For Ti3NbO8 (Pmm2), the in-plane stress depends on the biaxial strain in the (010) plane. We look for the setting that gives 2.6 GPa, within 0.3 GPa, using MACE-MPA-0 in MACE. Runs can only be made at -2.4, -1.2, +1.2 and +2.4 %.

The search begins at +1.2 %, and this run gives 1.7 GPa. Here the result is too low. Since more stretching needs more tensile stress, we can tell where to look rather than guess. The next run uses +2.4 %, and it yields 3.2 GPa. No setting gives a result within the tolerance. The target, 2.6 GPa, lies between the results for the neighbours +1.2 % and +2.4 %. The closer of these is +2.4 %, at 3.2 GPa. If we interpolate linearly, the target would be reached at about +1.9 %.